Target mean nearest-neighbour distance in crystals that contain calcium: candidate search

Search among 9 crystals that contain calcium for a mean nearest-neighbour distance of 2.124 Å, within 0.010 Å. Method: MACE-MPA-0 in MACE 0.3.16, one candidate per run.

The mean atomic mass of each candidate is already known:

| candidate | structure | mean atomic mass (u) |
|---|---|---|
| CaTiAl2O6 | P4/mmm | 24 |
| BaSrCaWO6 | I-4 | 54 |
| SrCaHf2O6 | P4/mmm | 58 |
| Ca2ZnCdO4 | P-42m | 40 |
| Ca2ScRuO6 | Fm-3m | 32 |
| BaCaScTaO6 | F-43m | 50 |
| Ca3ZrSn2O9 | Cmmm | 40 |
| Ca12SiSn3O4 | Im-3m | 46 |
| Ca2SiO4 | I4/mmm | 25 |

Earlier results for crystals that contain calcium show that those with a higher mean atomic mass mostly have a larger mean nearest-neighbour distance. This guides the choice of candidates.

1. Candidate 1, Ca12SiSn3O4: mean nearest-neighbour distance 2.623 Å.
2. A candidate with a lower mean atomic mass should bring the value down. The next one is CaTiAl2O6, whose mean atomic mass is 24 u, and it gives 1.963 Å.
3. The last two results, joined by a straight line, place the target near a mean atomic mass of 29 u. Ca2ScRuO6, with 32 u, is closest of those left. Result: 2.129 Å.

With a target of 2.124 Å, this crystal meets the criterion, and no further crystals are needed.